# The share of Se replaced by S at which NbW3Te4Se4 (Pm) reaches a chosen mean nearest-neighbour distance

For NbW3Te4Se4 (Pm), the mean nearest-neighbour distance is to be brought to 2.551 Å, within 0.004 Å, by choosing the share of Se replaced by S. Calculations with PBE+D3(BJ) in VASP 6.6.1 at different settings settle the question. Here the available settings are 0, 25, 50, 75 and 100 %, and results exist for no others.

The search opens with a run at 100 %, which gives 2.529 Å. We started at one end of the available settings, and the value there is too low. Only the settings on the opposite side can help, so the next run uses 50 % and yields 2.549 Å. This is within the tolerance, so the search ends here after two runs.